The question here is at which biaxial strain in the (0001) plane the volume per atom of NiO2 (P-3m1) reaches 9.994 Å³, within 0.020 Å³. I answered it with PBE+D3(BJ) calculations in VASP 6.6.1. The calculations can only be done at -1.5, -0.75, 0, +0.75 and +1.5 %.

The first run, at 0 %, gives 10.070 Å³.

So far the result is too high. Since stretching a crystal usually gives it more volume, the next setting should be -0.75 %. The run with -0.75 % gives 9.986 Å³.

This result is within the tolerance of the target. The search ends here.